This report covers a search for the share of C replaced by B that gives VWC2 (Pmm2) a density of states near the Fermi level of 0.683 states/eV per atom within 0.006 states/eV per atom, based on PBEsol calculations in GPAW. The available settings are limited to 0, 6.25, 12.5 and 25 %, and no runs are possible in between.

A first run at 25 % gives a value of 0.793 states/eV per atom. With 12.5 %, the next run gives 0.733 states/eV per atom. This follows from the first run, which used the outermost setting and returned a value that was too high, so only one side of the range was left to search. A straight line through the two latest points meets the target near 2.1 %, so 0 % is chosen. Result: 0.667 states/eV per atom. With the target bracketed by 0 % and 12.5 %, the intermediate setting 6.25 % is chosen. It gives 0.686 states/eV per atom. This agrees with the target within tolerance, which ends the search.